This brief searches 16 crystals of space group R3c that contain oxygen for one whose mean nearest-neighbour distance is 1.9045 Å, to within 0.0060 Å. Each candidate is calculated in turn with PBE, using VASP.

Already available for all candidates is the mean atomic mass, shown in the table.

```
candidate	mean atomic mass (u)
CdTiO3	41.7
YGaO3	41.3
CrGaO3	33.9
MnTlO3	61.5
TaAgO3	67.4
CoSnO3	45.1
TiZnO3	32.2
HfCoO3	57.1
HfZnO3	58.4
CrInO3	43.0
VInO3	42.8
CoRuO3	41.6
CrAlO3	25.4
LuGaO3	58.5
MgZrO3	32.7
YCoO3	39.2
```

The choice here is guided by earlier results for crystals of space group R3c that contain oxygen: a higher mean atomic mass mostly comes with a larger mean nearest-neighbour distance. The first candidate is YGaO3, and its mean nearest-neighbour distance comes out as 2.0235 Å. Since the value is too high, we turn to CrAlO3, with a lower mean atomic mass of 25.4 u. The result is 1.8999 Å. The result is close enough to 1.9045 Å, so this crystal is the one the search was looking for.